For SiO2 (rutile), the pressure is sought at which the mean nearest-neighbour distance comes to 1.7455 Å, with a tolerance of 0.0004 Å. Each run is a non-SCC DFTB calculation in DFTB+ 25.1. Calculations are available only at 0, 2.5, 5 and 7.5 GPa.

A first calculation at 0 GPa yields 1.7543 Å. It is known that pressure usually brings the atoms closer together. Given a result that is too high, the search continued with 5 GPa, which gave 1.7502 Å. The last step went in the right direction but not far enough, so the next run is made further on, at 7.5 GPa. It gives 1.7453 Å. This meets the target 1.7455 Å within the tolerance, and no further run is needed.